Pressure as a route to a target Fermi velocity in GaTlBi2 (P4/mmm)

The pressure is varied until the Fermi velocity of GaTlBi2 (P4/mmm) comes to 7.362 ×10⁵ m/s, within 0.020 ×10⁵ m/s. The runs use PBE in VASP 6.6.1. A run can be set up at 0, 1.5, 3 and 6 GPa, but not at any other setting.

The first setting is 1.5 GPa, and it gives 7.139 ×10⁵ m/s.

The value lies below the target. Since the direction is not yet known, a second run follows at 6 GPa. It gives 7.351 ×10⁵ m/s.

That meets the target within the tolerance, so the search finishes with two runs.